### A screen of crystals that contain zinc for a chosen shear modulus

Among 14 crystals that contain zinc, we looked for one with a shear modulus of 48 GPa, within 2 GPa. The shear modulus was calculated with SevenNet-l3i5 in SevenNet 0.13.0, candidate by candidate. Each candidate had a formation energy from previous calculations. These values are listed below.

```
candidate             formation energy (eV/atom)
Zn2AlInP2S2 (R3m)                         −0.591
Zn7HgS8 (Pm)                              −0.711
MgZnCdCuO4 (Pm)                           −1.310
Sc3ZnO (Pm-3m)                            −1.482
ZnPbPF (P4/nmm)                           −0.946
Zn2AlInO5 (P6_3/mmc)                      −1.906
Zn2Cd2SeS3 (Cm)                           −0.688
Zn2CdSnO4 (C2/m)                          −1.052
Zn5Hg2SeS6 (R3m)                          −0.579
ScZn4InO7 (P6_3/mmc)                      −1.827
Mg4ZnO5 (Immm)                            −2.424
Zn2SiGeP4 (I-4)                           −0.279
MgZnHg3Te5 (Cm)                           −0.367
Mg3Zn3W2N8 (Pm)                           −0.604
```

We relied on a trend seen in crystals that contain zinc. Where the formation energy was higher, the shear modulus was mostly lower. The next candidate was picked on that basis. The first candidate was Zn2AlInO5. Its shear modulus came out as 52 GPa. That was too high. So a crystal with a higher formation energy came next: ScZn4InO7, with −1.827 eV/atom. It gave 47 GPa. With 47 GPa, ScZn4InO7 was close enough to 48 GPa. The search used two runs.